### ScCuTeS (Pmm2): finding the strain along [001] under uniaxial stress for a given volume per atom

The volume per atom of ScCuTeS (Pmm2) is to be brought to 21.540 Å³, within 0.010 Å³, by choosing the strain along [001] under uniaxial stress. Each run is an r2SCAN calculation in VASP. We may carry out runs at -3, -2, -1 and 0 % and at no intermediate or additional settings.

Run 1 at 0 %: 21.718 Å³. So far the result is too high, and stretching a crystal usually gives it more volume. This points to -1 %, where we obtain 21.631 Å³. Linearly, the target would lie at about -2.0 %. The closest setting available is -2 %. It gives 21.534 Å³. That is close enough to the target, so we stop here.

The table below lists every run described above, in the order in which it was carried out.

```
strain (%)  volume per atom (Å³)
0                         21.718
-1                        21.631
-2                        21.534
```